Among 10 crystals that contain magnesium, one with a maximum zone-centre phonon frequency without LO shift of 737.7 cm⁻¹ ± 20.0 cm⁻¹ is sought. Each candidate is calculated in turn, using PBEsol in VASP 6.6.1.

The volume per atom of each candidate is known from earlier calculations:

| candidate | volume per atom (Å³) |
|---|---|
| RbMg4As2P (P4/mmm) | 24.9 |
| Na2MgSnSe3S (Cm) | 28.6 |
| Mg3Te2Se (P-3m1) | 23.9 |
| MgCd3Se2S2 (P3m1) | 25.9 |
| Mg2N2O7 (C2/m) | 9.2 |
| MgNiF4 (Cmmm) | 10.9 |
| Ba2MgSO6 (Fm-3m) | 11.7 |
| Mg2Zn2Te3S (Cm) | 27.8 |
| MgZnAl4O8 (F-43m) | 9.5 |
| Mg5ZnS6 (C2/m) | 17.1 |

Among crystals that contain magnesium, a larger volume per atom mostly goes with a lower maximum zone-centre phonon frequency without LO shift, according to earlier results. The search uses this. First candidate: Mg3Te2Se. Its maximum zone-centre phonon frequency without LO shift is 289.5 cm⁻¹. Below target. Ba2MgSO6, whose volume per atom is smaller at 11.7 Å³, gives 678.6 cm⁻¹. Linear estimate: target at volume per atom ≈ 9.8 Å³. The closest remaining candidate, MgZnAl4O8 at 9.5 Å³, gives 750.1 cm⁻¹. This crystal satisfies the search for 737.7 cm⁻¹. Total: three runs.